# Matching a target mean nearest-neighbour distance within crystals that contain tantalum

From 11 crystals that contain tantalum, find one with a mean nearest-neighbour distance of 2.2188 Å, to within 0.0300 Å. Candidates are calculated singly with r2SCAN+SOC in the unnamed plane-wave code. Known in advance is the mean atomic mass of every candidate:

| candidate | structure | mean atomic mass (u) |
|---|---|---|
| TiTaVN3 | P-6 | 53.63 |
| Ta3MoC4 | Pmmm | 85.86 |
| Ta3WMo2 | P4/mmm | 153.10 |
| Ta2O5 | C2/m | 63.13 |
| HfTa3Si2 | Fmm2 | 129.58 |
| TaV | CsCl type | 115.95 |
| Ta2NbRuN4 | Pmm2 | 76.49 |
| Ti2TaC3 | Immm | 52.12 |
| TaNb3C4 | Pm-3m | 63.46 |
| TaP | P-62m | 105.96 |
| TaSiSb | P4/nmm | 110.27 |

To choose the next candidate, use the trend seen earlier for crystals that contain tantalum: those with a higher mean atomic mass mostly have a larger mean nearest-neighbour distance. For Ta2NbRuN4, the first candidate, the calculation gives 2.1265 Å. Too low. Next is Ta3MoC4, chosen for its higher mean atomic mass of 85.86 u, and it gives 2.2051 Å. Since this result meets the target within the tolerance, this crystal is the answer.